At what share of P replaced by Sb does the maximum zone-centre vibration frequency of ZnSnP2 (I-42d) come to 321 cm⁻¹, within 4 cm⁻¹? This is answered by calculations with r2SCAN, carried out in the unnamed plane-wave code. The data set contains runs for 0, 25, 50, 75 and 100 %, and for no other settings.

The first run, at 25 %, gives 334 cm⁻¹. The value is above the target, and a single run does not show the direction to take. A second run at 0 % gives 356 cm⁻¹.

Drawing a straight line through the last two results puts the target near 40 %. The closest setting that can be used is 50 %, and it gives 324 cm⁻¹. This meets the target of 321 cm⁻¹ within the tolerance. The search took three runs in total.